We seek the pressure at which ZnPbS2 (P4mm) has a density of 6.178 g/cm³ (tolerance 0.020 g/cm³). The density is calculated with rev-vdW-DF2, using VASP. The available settings are 0, 1, 2, 3 and 4 GPa. Runs cannot be performed anywhere else.

Run 1 at 3 GPa: 6.560 g/cm³. The current result is too high. Given that pressure raises the density, 1 GPa is the sensible next choice, and it yields 6.334 g/cm³. Linearly, the target would lie at about -0.4 GPa. The closest setting available is 0 GPa. It gives 6.164 g/cm³. That is close enough to the target, so we stop here.